Sought is a crystal among 10 crystals of four elements whose effective hole mass is 0.289 mₑ (within 0.060 mₑ). Candidates are calculated one after the other with PBEsol, using SIESTA. The calculations were done on structures that had previously been relaxed with PBE.

The minimum direct gap of each candidate, known from earlier calculations, is listed in the table below.

```
candidate          minimum direct gap (eV)
Zn2Ga2CdO6 (R3m)                     0.416
Sc3GaInN5 (R3m)                      1.697
Ga3In4BN8 (Pm)                       0.354
Ti2AlPt2P (R3m)                      0.650
HfPt2SnS8 (C2/m)                     0.851
TaNbAg2O6 (C2)                       1.497
TaAlSi2O8 (I-4m2)                    4.050
Na4Au2SbAs (Amm2)                    0.297
Mg3ZnSi2O8 (R-3m)                    3.448
LaAl2BiO6 (P-3m1)                    2.397
```

The candidates were chosen with the help of a trend seen in earlier results for crystals of four elements: where the minimum direct gap is larger, the effective hole mass is mostly larger as well.

The search is started with Sc3GaInN5. Its effective hole mass is found to be 0.608 mₑ.

Since the value is too high, a smaller minimum direct gap is looked for. HfPt2SnS8 (0.851 eV) is chosen and gives 0.890 mₑ.

The result for HfPt2SnS8 moved away from the target, against the rule of thumb, so the minimum direct gap is not all that counts. The search is continued. Since the value is too high, a smaller minimum direct gap is looked for. Na4Au2SbAs (0.297 eV) is chosen and gives 0.272 mₑ.

The target of 0.289 mₑ is met within the tolerance, so this crystal is the one that was looked for.